This search looks for the strain along [0001] under uniaxial stress that brings the transverse strain of Cd4HgS5 (P3m1) to -0.556 %, to within 0.050 %, using PET-OMAD-S in UPET 0.3.1. Runs are available at -1.6, -0.8, +0.8 and +1.6 % and at no other settings.

To begin with, a run at -1.6 % gives 0.514 %. It is known that a crystal that is stretched in one direction usually shrinks across it. Since the value found so far is too high, the search shifts accordingly to +0.8 %, where the result is -0.274 %.

A linear estimate from the last two runs points to roughly +1.66 %, so the next run uses the nearest available setting, +1.6 %, and yields -0.532 %. This result is close enough to the target of -0.556 %, and the search stops.